Among 9 crystals that contain silver, we calculate the Debye temperature of one candidate at a time with PET-MAD-S 1.6 in UPET 0.3.1, looking for one within 9 K of 205 K.

To guide the search, the mean atomic mass of each candidate is listed below:

| candidate | structure | mean atomic mass (u) |
|---|---|---|
| Cu3Ag2PdSn2 | Pm | 94 |
| Cu2AgAsSe4 | I-42m | 78 |
| CuAgSn | R-3m | 97 |
| Ag2SnBi | P-6m2 | 136 |
| InAg2Sn | Cmmm | 112 |
| La2MgInAg4 | P4/mmm | 106 |
| LiAgH3 | R3c | 24 |
| Zn2Ag3 | R-3m | 91 |
| LuAgAs4O12 | P-1 | 43 |

Previous results give us a rule of thumb for crystals that contain silver. When their mean atomic mass is higher, their Debye temperature is mostly lower, and this guides the choice.

1. The first candidate is Cu3Ag2PdSn2, with a Debye temperature of 227 K.
2. The result is above the target, so we turn to a crystal with a higher mean atomic mass, namely La2MgInAg4 (106 u), which gives 104 K.
3. A straight line through the last two results puts the target at a mean atomic mass of about 96 u. Of the crystals left, CuAgSn comes closest, at 97 u, and it gives 203 K.

This is the crystal we were looking for.